Progress on matching a set Young's modulus among crystals of space group P3m1 that contain sulfur

Our aim was to identify, among 10 crystals of space group P3m1 that contain sulfur, a crystal with a Young's modulus of 15 GPa to within 1 GPa. Each candidate's Young's modulus was calculated in turn with SevenNet-0+D3(BJ) in SevenNet 0.13.0. For each of the candidates, the volume per atom is available from previous calculations, as shown below.

| candidate | volume per atom (Å³) |
|---|---|
| ZrSeS | 22.836 |
| Al4Se3S | 24.017 |
| MgZnCd2S4 | 22.981 |
| HfSn3SeS7 | 22.419 |
| Ga8Se5S3 | 23.622 |
| CdHgTeS | 30.237 |
| GaIn3Se3S | 27.485 |
| Al3Ga5Se6S2 | 24.043 |
| Cd4TeSeS2 | 28.260 |
| Ga7InS8 | 21.935 |

For crystals of space group P3m1 that contain sulfur, previous results indicate that the Young's modulus tends to be lower where the volume per atom is larger, and the choice of the next candidate followed this trend.

We began with Cd4TeSeS2 and obtained a Young's modulus of 31 GPa.

The result was too high. We therefore chose a candidate with a larger volume per atom, CdHgTeS with 30.237 Å³, and obtained 15 GPa.

The search therefore stopped with this crystal as the one being looked for.